### Matching a required defect formation energy within magnesium vacancies

Among 14 magnesium vacancies, a crystal with a defect formation energy of 4.06 eV (tolerance 0.40 eV) is sought. Candidates are calculated one after the other with SevenNet-l3i5 using SevenNet.

For each candidate, the outward shift of the neighbours from earlier calculations is given in the table below.

| candidate | crystal structure | defect | mean outward shift of neighbours (Å) |
|---|---|---|---|
| CsMgCl3 | P6_3/mmc | Mg vacancy, cell of 29 atoms | 0.33 |
| Mg4ZnO5 | I4/m | Mg vacancy, cell of 39 atoms | 0.14 |
| MgCd2O3 | P-3m1 | Mg vacancy, cell of 23 atoms | 0.17 |
| Mg3Cd3Te2S4 | Pm | Mg vacancy (site 1 of 3), cell of 23 atoms | −0.07 |
| MgZnCdO3 | P-3m1 | Mg vacancy, cell of 47 atoms | 0.14 |
| MgSnSb2 | R3m | Mg vacancy, cell of 27 atoms | −0.42 |
| Mg2Zn3CdSe6 | P3m1 | Mg vacancy (site 1 of 2), cell of 35 atoms | −0.10 |
| Mg3CdF8 | Cmmm | Mg vacancy (site 2 of 2), cell of 23 atoms | 0.15 |
| MgPb3Se4 | R-3m | Mg vacancy, cell of 31 atoms | 0.12 |
| MgZnF4 | Cmmm | Mg vacancy, −2% biaxial strain in the (001) plane, cell of 23 atoms | 0.16 |
| LuMg6Sc | P-6m2 | Mg vacancy (site 2 of 2), cell of 23 atoms | −0.01 |
| Mg2Zn4Te3Se3 | P3m1 | Mg vacancy (next to 3 Se and 1 Te), cell of 35 atoms | −0.11 |
| Mg2ZnO3 | Immm | Mg vacancy, cell of 29 atoms | 0.15 |
| Mg4TeSeS2 | P3m1 | Mg vacancy (next to 3 S and 1 Te), cell of 31 atoms | −0.02 |

For magnesium vacancies, a higher defect formation energy has mostly been found together with a larger outward shift of the neighbours in earlier results, and candidates are chosen on this basis.

1. Starting with the Mg vacancy in Mg3Cd3Te2S4, the result is 3.58 eV.
2. The value falls short of the target. Next, the Mg vacancy in Mg4TeSeS2 is chosen for its larger outward shift of the neighbours (−0.02 Å), and 3.93 eV is obtained.

This crystal is accordingly taken as the one that was looked for, and no further crystals are examined.